At which biaxial strain in the (001) plane does the mean nearest-neighbour distance of Al2O3 (C2/m) come to 1.7885 Å within 0.0008 Å? This was determined from a series of PBEsol calculations performed with Quantum ESPRESSO. Runs are available at -1.6, -0.8, 0, +0.8 and +1.6 % and at no other settings.

A calculation at +1.6 % gives a value of 1.8011 Å. The current value is too high. As stretching a crystal usually moves its atoms apart, the appropriate next setting is +0.8 %, and this yields 1.7979 Å. From the last two runs, a linear estimate puts the target at approximately -1.55 %. At -1.6 %, the closest available setting, the value is 1.7846 Å. A linear estimate based on the last two points places the target near -0.90 %. We therefore ran at -0.8 %, the closest setting available, and obtained 1.7887 Å. With the target of 1.7885 Å now matched within the tolerance, the search ends after four runs.